Crystals that contain tin: screening by maximum zone-centre phonon frequency without LO shift

Goal: which of 11 crystals that contain tin has a maximum zone-centre phonon frequency without LO shift of 817.3 cm⁻¹, within 30.0 cm⁻¹? Maximum zone-centre phonon frequency without LO shift calculated one candidate at a time, with MACE-MPA-0 in MACE 0.3.16.

The table lists the volume per atom for each candidate. These values come from earlier calculations.

<table>
<tr><th>candidate</th><th>volume per atom (Å³)</th></tr>
<tr><td>NbSn3Se2S6 (Cm)</td><td>24.533</td></tr>
<tr><td>Sn5Se2S3 (Imm2)</td><td>27.546</td></tr>
<tr><td>Ca2TiSnO6 (Fm-3m)</td><td>12.583</td></tr>
<tr><td>Ba3Ti2SnO9 (P4/mmm)</td><td>13.591</td></tr>
<tr><td>Nb6ZnSn (Pm-3)</td><td>18.206</td></tr>
<tr><td>TaSnPb2O6 (P4/mmm)</td><td>14.172</td></tr>
<tr><td>BaHf2SnO6 (Pmm2)</td><td>14.840</td></tr>
<tr><td>InAgSn2 (P-6m2)</td><td>27.068</td></tr>
<tr><td>Ca3Ti2SnO9 (P4/mmm)</td><td>12.337</td></tr>
<tr><td>KLiSn4Br10 (I422)</td><td>32.842</td></tr>
<tr><td>Co2NiSn2S2 (C2/m)</td><td>15.797</td></tr>
</table>

Among crystals that contain tin, earlier results link a larger volume per atom to a lower maximum zone-centre phonon frequency without LO shift in most cases. The choice follows this. First candidate: Sn5Se2S3. Maximum zone-centre phonon frequency without LO shift: 226.0 cm⁻¹. Too low a result points to a smaller volume per atom, and Ca3Ti2SnO9, at 12.337 Å³, is calculated next, yielding 821.0 cm⁻¹. That matches the target of 817.3 cm⁻¹. This is the crystal we looked for.